Here it is shown how the pressure can be found at which the density of In2Se2S (P3m1) equals 6.11 g/cm³ to within 0.04 g/cm³. Each run is a calculation with PBE+D3(BJ) in VASP. Runs are restricted to a fixed set of settings, namely 0, 1.5, 3 and 6 GPa.

A value of 5.67 g/cm³ is found in the first run, which is made at 0 GPa. The result obtained so far is too low. This can be corrected by using the fact that pressure raises the density. On that basis 3 GPa is chosen, giving 6.10 g/cm³. The result is close enough to the target, 6.11 g/cm³, and no further runs are needed. In total, two runs were made.